Exercise: at which biaxial strain in the (001) plane does the density of WMo3Te2Se3S3 (Pm) reach 6.94 g/cm³, within 0.02 g/cm³? Calculations with MACE-MPA-0+D3(BJ) in MACE answer this. Only the settings 0, +1.5, +3 and +4.5 % can be used for runs.

A first run at 0 % yields 7.10 g/cm³. So far the result is too high, and stretching a crystal usually lowers its density. This points to +1.5 %, which gives 6.95 g/cm³. This matches 6.94 g/cm³ within the tolerance, which ends the search.